Finding a given minimum direct gap among crystals of space group Imm2

The aim is to identify, among 12 crystals of space group Imm2, a crystal with a minimum direct gap of 2.12 eV within 0.07 eV, calculating the minimum direct gap of one candidate after another with rev-vdW-DF2 in VASP 6.6.1. Earlier calculations have already provided the volume per atom of every candidate, summarised in the table that follows.

| candidate | volume per atom (Å³) |
|---|---|
| W3MoTe8 | 25.43 |
| Mo2Te3S | 23.72 |
| Mo2SeS3 | 18.52 |
| WMo3Se8 | 20.53 |
| AlGa2N3 | 11.23 |
| VReMo2S8 | 17.51 |
| AlB3SbN3 | 12.79 |
| GaB3N4 | 10.50 |
| W3MoS8 | 17.96 |
| WMo3Se2S6 | 18.56 |
| Ge3PbSe2S2 | 23.52 |
| Sn4SeS3 | 24.80 |

Earlier results for crystals of space group Imm2 show that those with a larger volume per atom mostly have a smaller minimum direct gap, and this guides the choice of candidates.

1. First to be calculated is VReMo2S8, which comes out at 1.15 eV.
2. Since the result lies below the target, the next candidate should have a smaller volume per atom. The crystal GaB3N4, with 10.50 Å³, gives 2.15 eV.

With this the result falls inside the tolerance, which identifies the crystal that was looked for.